The question here is which pressure brings the lattice parameter b of RbPbI2Br (Pmmm) to 5.61 Å within 0.02 Å. It is answered with LDA calculations in VASP. The choice is limited to 0, 2, 4 and 8 GPa, because runs were possible only at these settings.

A first run at 0 GPa results in 5.68 Å. Up to this point the value was too high. It is known that pressure usually shortens the lattice parameters, so the search moved to 2 GPa and obtained 5.57 Å. Settings 0 GPa and 2 GPa are neighbours, and their results bracket 5.61 Å. Since neither result falls within the tolerance, no setting was found. The closest result, 5.57 Å, belongs to 2 GPa. A linear estimate places the target at about 1.3 GPa.